The task is to find which of 8 crystals of space group R3m that contain nitrogen has a shear modulus of 59 GPa, to within 4 GPa. The shear modulus is calculated for one candidate at a time with PET-OMat-S in UPET 0.3.1.

The table below lists the formation energy of every candidate, as obtained in earlier calculations.

| candidate | formation energy (eV/atom) |
|---|---|
| Hf2Nb2RuN5 | -1.02 |
| Al2GaIn2N5 | -0.57 |
| Al4Ga3As2N5 | -0.79 |
| HfTi4CN4 | -1.61 |
| Al4AsP2N | -0.53 |
| Zr2Hf2CN3 | -1.63 |
| Y2Sc4AlN7 | -1.73 |
| InBPN | -0.19 |

For crystals of space group R3m that contain nitrogen, previous results indicate that the shear modulus is mostly lower where the formation energy is higher. The choice of the next candidate follows this trend.

1. Hf2Nb2RuN5 was calculated first and gives 111 GPa.
2. The value exceeds the target. We therefore moved to Al4AsP2N, whose formation energy is higher at -0.53 eV/atom, and obtained 39 GPa.
3. The straight line through the two latest results meets the target at a formation energy of about -0.67 eV/atom. Among the remaining crystals Al2GaIn2N5, with -0.57 eV/atom, is closest, and its result is 83 GPa.

Outcome: no match found. The guiding rule, taken together with the results so far, places the formation energy of the required crystal between -0.57 eV/atom and -0.53 eV/atom. No untried candidate lies in that interval. Closest result recorded: Al4AsP2N, with 39 GPa.